A survey of crystals that contain lanthanum for a chosen band gap

Which of 11 crystals that contain lanthanum has a band gap of 0.9 eV, within 0.2 eV? To find out, the band gap is calculated for one candidate at a time with G0W0@PBE in VASP 6.6.1. It should be kept in mind that the geometries come from a prior relaxation with PBE.

Each candidate's mean atomic mass, known beforehand, appears in the table that follows.

| candidate | mean atomic mass (u) |
|---|---|
| LaScO3 (P3m1) | 46.4 |
| LaScSb2O6 (R3m) | 52.3 |
| LaAgSO (P3m1) | 73.7 |
| Ba2LaSbO6 (R-3) | 63.1 |
| LaAlO3 (R-3c) | 42.8 |
| LaAgSO (P4/nmm) | 73.7 |
| LaYAl2O6 (P-3m1) | 37.8 |
| LaYTa2O8 (P1) | 59.8 |
| La3AlO6 (Amm2) | 54.0 |
| LaYAlGaO6 (R3) | 42.1 |
| La2SO2 (P-3m1) | 68.4 |

Since earlier results for crystals that contain lanthanum show that a higher mean atomic mass mostly goes with a smaller band gap, the mean atomic mass of each candidate serves as a guide in choosing which one to try.

Taking La2SO2 first, we obtain 5.0 eV.

Since the value lies above the target, we turn to a crystal with a higher mean atomic mass, namely LaAgSO (P3m1) with 73.7 u, and obtain 0.9 eV.

Because this result meets the target of 0.9 eV within the tolerance, this crystal is the one the search was after.